## Screening films that contain oxygen for a set value of electron affinity

Among 9 films that contain oxygen, one is sought whose electron affinity equals 6.488 eV to within 0.100 eV. Candidates are calculated one by one with r2SCAN+rVV10 in the unnamed code. The geometries come from an earlier relaxation with r2SCAN.

The table lists the band gap of each candidate, taken from earlier calculations.

```
candidate	crystal structure	film	band gap (eV)
TaCrO4(110)	I4_1md	7.0 Å	1.74
AlGaO3(010)	Cc	8.4 Å	3.68
NbNiO4(001)	P2/c	5.0 Å	0.57
TaVO5(010)	P2_1/m	5.6 Å	2.44
PbSO3(010)	P2_1/m	10.6 Å	3.45
NbVO4(110)	I4_1md	4.7 Å	0.85
CdHClO(11-20)	P6_3mc	3.7 Å	4.00
Ba2FeBiO6(110)	Fm-3m	5.8 Å	1.20
CrIn2TeO8(010)	Cmmm	6.9 Å	0.38
```

Previous results for films that contain oxygen relate the two properties. Those with a larger band gap mostly have a smaller electron affinity, and this directs the choice. The search starts with NbVO4(110), which gives 4.785 eV. The value lies below the target. Next comes CrIn2TeO8(010), which has a smaller band gap, namely 0.38 eV, and gives 6.561 eV. The result matches the target of 6.488 eV within the tolerance. This crystal is the one looked for.